Among 11 crystals of the NiAs type, the one with a Fermi velocity of 2.865 ×10⁵ m/s is to be found, to within 0.200 ×10⁵ m/s. The candidates are calculated one at a time in FLEUR MaX-R8.1 with LDA. A different method, PBEsol, had been used to relax the crystal structures before these calculations were made. The mean atomic mass of each candidate is already known and is listed in the following table.

```
candidate	mean atomic mass (u)
CrS	42.03
CrTe	89.80
PtBi	202.03
CoTe	93.27
CrSb	86.88
LaI	132.91
CoSe	68.95
MnSi	41.51
NbN	53.46
AlAs	50.95
PtSn	156.90
```

From earlier results it is known that, for crystals of the NiAs type, the Fermi velocity is mostly higher when the mean atomic mass is higher. This rule, which is limited to crystals of the NiAs type, is followed here.

A value of 6.410 ×10⁵ m/s is obtained for AlAs, the first candidate.

A lower mean atomic mass should bring the value down, so MnSi is chosen, with 41.51 u. Its result is 2.880 ×10⁵ m/s.

This crystal is therefore the one that was looked for, and the search is complete.